Using PBE0@PBE in GPAW 26.7.0, we calculate the band gap of 12 crystals that contain germanium one by one until we find a value within 0.2 eV of 1.3 eV. Before these calculations, all structures had been relaxed with PBEsol.

The candidates and their known mean atomic mass are listed below.

```json
[
  {"candidate": "Al4GeO8", "structure": "C2/m", "mean atomic mass (u)": 23.7},
  {"candidate": "Si3Ge3N8", "structure": "Pm", "mean atomic mass (u)": 29.6},
  {"candidate": "Si5Ge", "structure": "Imm2", "mean atomic mass (u)": 35.5},
  {"candidate": "ZrHfGe2O8", "structure": "I-4", "mean atomic mass (u)": 45.2},
  {"candidate": "GeSnS2", "structure": "Cmc2_1", "mean atomic mass (u)": 63.9},
  {"candidate": "ZrSi2GeO8", "structure": "P3m1", "mean atomic mass (u)": 29.0},
  {"candidate": "GeO2", "structure": "I4_1/amd", "mean atomic mass (u)": 34.9},
  {"candidate": "Ge2OF2", "structure": "P4_2/nmc", "mean atomic mass (u)": 39.9},
  {"candidate": "Si10GeSn", "structure": "Pm", "mean atomic mass (u)": 39.3},
  {"candidate": "SiGe5N8", "structure": "Pm", "mean atomic mass (u)": 35.9},
  {"candidate": "Si4Ge5Sn", "structure": "Cm", "mean atomic mass (u)": 59.4},
  {"candidate": "Ge2SiN4", "structure": "R3m", "mean atomic mass (u)": 32.8}
]
```

For crystals that contain germanium, previous results indicate that the band gap mostly falls as the mean atomic mass rises: a higher mean atomic mass tends to mean a smaller band gap. The choice of candidate follows this trend.

The first candidate is Si3Ge3N8, and its band gap comes out at 5.5 eV. Too high. We move to a crystal with a higher mean atomic mass, namely Si4Ge5Sn (59.4 u), which gives 1.4 eV. That result is within the tolerance, so this crystal is the one sought.